## The electron affinity of films with (11-20) faces: a screening study

Which of 9 films with (11-20) faces has an electron affinity of 3.90 eV, within 0.05 eV? The electron affinity is calculated with LDA in CP2K 2026.2, one candidate at a time. Prior to these calculations, the structures were relaxed with HSE06.

Values of band gap for all candidates are available from previous calculations:

| candidate | crystal structure | film | band gap (eV) |
|---|---|---|---|
| Mg2ZnCdO4(11-20) | P3m1 | 6.7 Å | 1.5 |
| Ga4InP5(11-20) | R3m | 5.9 Å | 0.5 |
| SnPb3O6(11-20) | R-3 | 11.9 Å | 0.9 |
| ZrZnN2(11-20) | P3m1 | 9.8 Å | 2.2 |
| Zn3HgS4(11-20) | P3m1 | 7.7 Å | 1.8 |
| Zn2Cd3Te3S2(11-20) | R3m | 8.5 Å | 1.5 |
| InBiO3(11-20) | R3c | 11.7 Å | 2.4 |
| Y2ZnNiO6(11-20) | R-3 | 8.1 Å | 0.3 |
| MgTe(11-20) | NiAs type | 10.5 Å | 0.8 |

Among films with (11-20) faces, those with a larger band gap have mostly had a smaller electron affinity in earlier results, and the search uses this as a guide. The calculation for MgTe(11-20), chosen first, gives an electron affinity of 4.97 eV. With the result too high, the search turns to a larger band gap. Mg2ZnCdO4(11-20), with 1.5 eV, gives 4.36 eV. From a straight line through the last two results, the target corresponds to a band gap of about 2.0 eV. The nearest candidate left is Zn3HgS4(11-20), with 1.8 eV. It gives 4.30 eV. This is above the target, so the next candidate has a larger band gap: ZrZnN2(11-20), with a band gap of 2.2 eV. It gives 2.57 eV. The search ends without a match. From the results so far and the rule that guided the search, the wanted crystal should have a band gap between 1.8 eV and 2.2 eV, but none of the untried candidates lies in that interval. The closest result was that of Zn3HgS4(11-20), at 4.30 eV.